The question is which of 14 crystals of space group P4/mmm that contain copper has a maximum zone-centre phonon frequency without LO shift of 178.3 cm⁻¹, within 8.0 cm⁻¹. The maximum zone-centre phonon frequency without LO shift is calculated with HSE06 in the unnamed code, one candidate at a time. Earlier calculations provide the mean nearest-neighbour distance of all candidates, as summarized below.

```
candidate,mean nearest-neighbour distance (Å)
Ti2CuW,2.70
Nb3Co2Cu,2.64
CuPd2Sn,2.72
AlCu2Mo,2.56
Y3Zn2Cu,3.06
Al2CuRh3,2.53
NbAlCu2,2.60
Al2CuPt3,2.61
Al2Ni3Cu,2.45
TiAl5Cu,2.57
NbCu6Mo,2.55
Al2CuRu3,2.56
Ti5Cu3,2.71
In2Cu,2.77
```

Among crystals of space group P4/mmm that contain copper, a larger mean nearest-neighbour distance mostly goes with a lower maximum zone-centre phonon frequency without LO shift, according to earlier results. The search uses this trend to pick the next candidate.

The search opens with Al2CuPt3, at 319.7 cm⁻¹. A value that is too high calls for a larger mean nearest-neighbour distance, so In2Cu, whose mean nearest-neighbour distance is 2.77 Å, is calculated next, giving 173.3 cm⁻¹. The search therefore ends here, with this crystal as the one sought.